The question addressed is which pressure brings the lattice thermal conductivity at 300 K of BeSO4 (I-4) to 13.93 W/(m K), within 0.40 W/(m K). Answers are obtained from PBEsol calculations carried out in VASP. Within this study, a crystal can be evaluated at 0, 1.5, 3 and 4.5 GPa only.

The first run, at 4.5 GPa, gives 21.50 W/(m K). The first run used the extreme setting, and the value it gave is too high. Only settings on one side of the range remain, so 3 GPa is tried next. It gives 19.82 W/(m K).

The direction of the last step was correct, but its size was insufficient. At 1.5 GPa, further along, the result is 17.37 W/(m K). A linear estimate from the last two runs places the target near −0.6 GPa. The closest setting available is 0 GPa, which yields 13.94 W/(m K). The result lies within the tolerance, so the search is concluded.